Among 12 indium-doped crystals, we look for one whose substitution energy equals 6.67 eV to within 0.20 eV. The substitution energy is calculated with PBE in the unnamed code, one candidate after another.

The following table summarises the change in volume per atom for all candidates, as obtained in earlier calculations.

```
candidate    crystal structure                      defect  change in volume (%)
Mg3Zn2O5                  R-3m  In-doped, cell of 40 atoms                 3.653
ZrHfTi2O8                 Pmm2  In-doped, cell of 24 atoms                 4.112
Y2ZnPt                  P4/mmm  In-doped, cell of 32 atoms                 1.202
W2MoN3                    P3m1  In-doped, cell of 48 atoms                 1.521
AlGaBAs3                  P3m1  In-doped, cell of 54 atoms                 0.973
Co2Ni2Si7Ge               Fmm2  In-doped, cell of 24 atoms                 3.287
Cu3AuSn4                  P2/m  In-doped, cell of 32 atoms                −0.170
Li3Ag3Sn2                 Pmm2  In-doped, cell of 32 atoms                 0.001
SiGe3                     P2/m  In-doped, cell of 32 atoms                 1.336
Cd2Hg2SeS3                 R3m  In-doped, cell of 32 atoms                 0.776
CdSnPb4Te6               P-3m1  In-doped, cell of 36 atoms                −0.666
NiSi2                 fluorite  In-doped, cell of 24 atoms                 2.926
```

Our choice is guided by earlier results for indium-doped crystals, in which a larger change in volume per atom mostly went along with a higher substitution energy. For the first candidate, In-doped CdSnPb4Te6, the substitution energy comes to 0.39 eV. To raise the result, a candidate with a larger change in volume per atom is selected: In-doped Mg3Zn2O5 (3.653 %), giving 4.70 eV. As the last result is too low, we pick In-doped ZrHfTi2O8, whose change in volume per atom of 4.112 % is larger, and find 6.63 eV. This crystal thus meets the target of 6.67 eV within the tolerance, and the search is complete after three runs.